**The lattice parameter c of CoNi4Si10 (I4/m) as a function of the pressure**

We seek the pressure at which CoNi4Si10 (I4/m) has a lattice parameter c of 5.355 Å. A deviation of 0.004 Å is accepted. The lattice parameter c is calculated with SevenNet-l3i5, using SevenNet 0.13.0. Runs are possible at 0, 2.5, 5 and 10 GPa, and at no other setting.

The first run, at 0 GPa, gives 5.402 Å. The current value is too high. We recall that pressure usually shortens the lattice parameters. This points to 5 GPa as the next setting, and the calculation gives 5.353 Å. The result is close enough to 5.355 Å. The search is complete after two runs.